Calculations with PBE+D3(BJ), run in the unnamed code, are used to find the pressure that gives Al2GaBN4 (P-6m2) a lattice parameter c of 11.376 Å within 0.050 Å. Calculations are possible at 0, 1, 2, 3 and 4 GPa and at no other settings.

The initial run at 0 GPa gives a value of 11.975 Å. As pressure usually shortens the lattice parameters, and the present result is too high, the setting 1 GPa lies on the appropriate side. Its run gives 11.635 Å. From a straight line through the last two points, about 1.8 GPa is expected to meet the target. The nearest setting is 2 GPa, and it gives 11.366 Å. This is within the tolerance, and the search ends here.